The target is a net spin moment per atom of 1.61 μB, with a tolerance of 0.04 μB, and the candidates are 10 crystals that contain iron. Their net spin moment per atom is calculated individually with PBE in VASP 6.6.1.

Earlier calculations provide the density of states near the Fermi level for all candidates. These values are collected below.

| candidate | structure | DOS within 0.2 eV of the Fermi level (states/eV per atom) |
|---|---|---|
| Mn2FeSn | Ama2 | 0.904 |
| ZnCdFeNi | Pmm2 | 0.621 |
| FeNi2Pt | P-6m2 | 1.056 |
| Y2MnFeO6 | P4/mmm | 0.300 |
| MnFe3Pt4 | I4/mmm | 0.908 |
| Fe2Ni | CdI2 type | 0.961 |
| Fe2CoAg | Pmmm | 0.734 |
| FeNi2Ir | P-3m1 | 1.312 |
| BaHfFe2O6 | R32 | 0.531 |
| Cr3In2Fe3 | P-6m2 | 0.726 |

Among crystals that contain iron, a higher density of states near the Fermi level has mostly gone with a larger net spin moment per atom in earlier results, and the choice is made accordingly.

The first candidate is Fe2Ni, whose net spin moment per atom comes out as 1.91 μB. Too high a result calls for a lower density of states near the Fermi level. The candidate Fe2CoAg, at 0.734 states/eV per atom, gives 1.76 μB. Joining the two most recent results by a straight line indicates a density of states near the Fermi level of about 0.507 states/eV per atom. Among those left, BaHfFe2O6 (0.531 states/eV per atom) lies nearest and gives 0.72 μB. A straight line through the two latest results reaches the target at a density of states near the Fermi level near 0.705 states/eV per atom. With 0.726 states/eV per atom, Cr3In2Fe3 is the nearest remaining candidate and gives 0.76 μB. The search ends without a match. Judging by the results so far and by the rule that guided the search, the wanted crystal should have a density of states near the Fermi level between 0.726 states/eV per atom and 0.734 states/eV per atom, yet none of the untried candidates falls in that interval. The closest result was that of Fe2CoAg, at 1.76 μB.